We run VASP with PBE at several values of the biaxial strain in the (001) plane until the volume per atom of CsRbLi4Cl6 (C2/m) lies within 0.040 Å³ of 24.164 Å³. Runs are possible only at -1, -0.5, 0, +0.5 and +1 %, and the search therefore stays within this set.

We start at 0 % and obtain 24.525 Å³. The current value is too high. Since stretching a crystal usually gives it more volume, the search moves to -1 %, which gives 24.146 Å³. With this result inside the tolerance around the target of 24.164 Å³, the search concludes after two runs.